Which of 10 crystals of space group R3m has a minimum direct gap of 2.157 eV, within 0.100 eV? We calculate the minimum direct gap with r2SCAN in VASP, one candidate at a time. The geometries are those relaxed beforehand with PBE.

The following list shows the mean atomic mass, known for all candidates.

```
candidate    mean atomic mass (u)
Al3GaInN5                    33.6
MgPbS2                       73.9
GaAlP2                       39.7
Si8GeSn                      41.6
AlBAs2                       46.9
CaTiO3                       27.2
CdPbTe2                     143.7
Al2Ga2InAs5                  68.3
GaAlAs2                      61.6
GaAlN2                       31.2
```

Earlier results on crystals of space group R3m guide the selection. Where the mean atomic mass is higher, the minimum direct gap is mostly smaller.

We start with Al2Ga2InAs5. Its minimum direct gap comes out as 0.567 eV.

The value is too low. Next comes CaTiO3, with a lower mean atomic mass of 27.2 u, and it gives 3.540 eV.

From a straight line through the last two points, the target falls at a mean atomic mass of about 46.3 u. We take AlBAs2 (46.9 u), the nearest one left, and get 0.711 eV.

The last two results, joined by a straight line, call for a mean atomic mass near 36.8 u. Among the candidates left, GaAlP2 at 39.7 u comes nearest and gives 2.171 eV.

The result matches the target of 2.157 eV within the tolerance. This is the crystal the search looks for.